Calculations with SevenNet-0+D3(BJ) in SevenNet are used to search 10 nitrogen-doped crystals that contain oxygen for a substitution energy of 4.43 eV, within 0.07 eV. One candidate is calculated at a time. For each candidate, the change in volume per atom is already known from previous calculations and is listed below.

<table>
<tr><th>candidate</th><th>crystal structure</th><th>defect</th><th>change in volume (%)</th></tr>
<tr><td>YPO4</td><td>I4_1/amd</td><td>N-doped, cell of 36 atoms</td><td>0.673</td></tr>
<tr><td>MgSiO3</td><td>C2/m</td><td>N-doped, cell of 30 atoms</td><td>1.381</td></tr>
<tr><td>ScAl3O6</td><td>R3</td><td>N-doped, cell of 40 atoms</td><td>0.557</td></tr>
<tr><td>InCuO2</td><td>R-3m</td><td>N-doped, cell of 28 atoms</td><td>-0.116</td></tr>
<tr><td>HfZn2O4</td><td>spinel</td><td>N-doped, cell of 28 atoms</td><td>0.335</td></tr>
<tr><td>HgO</td><td>Pnma</td><td>N-doped, cell of 32 atoms</td><td>-1.766</td></tr>
<tr><td>CaSeO4</td><td>I4_1/a</td><td>N-doped, cell of 24 atoms</td><td>0.790</td></tr>
<tr><td>SrTiO3</td><td>cubic perovskite</td><td>N-doped, cell of 40 atoms</td><td>0.645</td></tr>
<tr><td>Ba3Sr3P4O16</td><td>C2/m</td><td>N-doped, cell of 26 atoms</td><td>1.204</td></tr>
<tr><td>HfO2</td><td>P4_2/mnm</td><td>N-doped, cell of 24 atoms</td><td>0.883</td></tr>
</table>

Within nitrogen-doped crystals that contain oxygen, earlier results show a higher substitution energy for most of those with a larger change in volume per atom. This serves as a guide in choosing among the candidates.

The search begins with N-doped HgO. Its substitution energy is calculated as 3.27 eV. Since the result falls short of the target, the next candidate should have a larger change in volume per atom. This is N-doped InCuO2 (-0.116 %), which gives 3.57 eV. To raise the result, the next crystal has a larger change in volume per atom: N-doped HfO2, at 0.883 %. Its calculation gives 5.31 eV. A linear estimate from the last two results places the target near a change in volume per atom of 0.378 %. The closest remaining candidate is N-doped HfZn2O4, at 0.335 %. Its result is 4.45 eV. This is the crystal in question, and no further candidates are examined.